At which pressure does the change in volume per atom of Ba2SrHf3O9 (P4/mmm) come to -0.87 %, within 0.10 %? We answer this with r2SCAN calculations in VASP. The settings we can compute are limited to 1.5, 3, 4.5 and 6 GPa.

The first run, at 6 GPa, gives -3.11 %. A first run at the outermost setting gave a value that was too low. The only way to go from there is toward the other end, so we tried 3 GPa next and got -1.62 %. The linear estimate from the last two runs is about 1.5 GPa. The nearest setting we can use is 1.5 GPa, and it gives -0.83 %. This meets the target of -0.87 % within the tolerance, so no further runs are needed.